The pressure is varied until the mean nearest-neighbour distance of HfN (rock salt) equals 2.257 Å to within 0.002 Å. Each run is a calculation with PBE in Quantum ESPRESSO. The set of admissible settings is restricted to 0, 5, 10 and 20 GPa.

The first run, at 0 GPa, gives 2.272 Å.

At this stage the result is too high. It is known that pressure usually brings the atoms closer together. The search therefore moves to 5 GPa, where the calculated value is 2.258 Å.

This is sufficiently close to 2.257 Å, and the search concludes at this point.